Calculations with PBE in the unnamed plane-wave code were used to establish the strain along [100] under uniaxial stress at which Ga3Sb2As (Imm2) attained a mean nearest-neighbour distance of 2.550 Å, with a tolerance of 0.001 Å. The grid of settings comprised -2.4, -1.6, -0.8 and 0 % only.

The initial setting was 0 %, giving 2.562 Å. The value obtained so far was too high. Since stretching a crystal usually moves its atoms apart, the next run used -0.8 %, which gave 2.558 Å. A straight line through the last two runs reached the target at about -2.40 %. The nearest available setting was -2.4 %, which gave 2.550 Å. The value was within the tolerance, and the search was complete after three runs.